**Search among crystals that contain indium for a specified value of the effective hole mass**

Among 13 crystals that contain indium, the one with an effective hole mass of 1.24 mₑ, within 0.10 mₑ, is sought. The effective hole mass is calculated for one candidate at a time with mBJ in VASP. Structural relaxation was carried out with PBEsol before the calculations reported here. The band gap of each candidate, known from earlier calculations, is listed in the following table.

| candidate | structure | band gap (eV) |
|---|---|---|
| GaInO3 | P6_3/mmc | 3.75 |
| MgAlInO4 | R3m | 4.61 |
| AlInO3 | R-3c | 3.87 |
| InBN2 | R3m | 1.55 |
| ScAlIn2N4 | P2/m | 2.03 |
| ScInN2 | R-3m | 2.80 |
| AlGa2InSb4 | Cm | 0.59 |
| YSc3InN5 | Cm | 1.67 |
| AlGaIn2Te6 | P1 | 1.15 |
| Sc2AlInN4 | I-4m2 | 2.24 |
| Lu2GaInO6 | P-3m1 | 2.83 |
| In4SbAs2P | Pmm2 | 0.40 |
| Ga2InN3 | R3 | 1.98 |

In earlier results for crystals that contain indium, the band gap and the effective hole mass mostly increase together. This relation, limited to crystals that contain indium, served as a guide in the search. A first calculation is performed for AlGa2InSb4 and yields an effective hole mass of 0.13 mₑ. As the value falls short of the target, a candidate with a larger band gap is chosen, namely YSc3InN5 (1.67 eV), which yields 0.72 mₑ. From a linear estimate, a band gap of about 2.62 eV is expected to give the target. The calculation is therefore performed for ScInN2 (2.80 eV), the closest remaining candidate, giving 0.48 mₑ. Contrary to the expected trend, the value for ScInN2 lies further from the target. This shows that the band gap is not the only relevant factor, and further candidates are calculated. Since the value is too low, the search moves to a larger band gap. For GaInO3, with 3.75 eV, 1.92 mₑ is obtained. A linear estimate from the two most recent results points to a band gap of about 3.30 eV. The nearest remaining candidate is Lu2GaInO6, with 2.83 eV, for which 1.23 mₑ is obtained. This crystal is thus the one sought, and no further candidates were calculated. In total, five runs were made.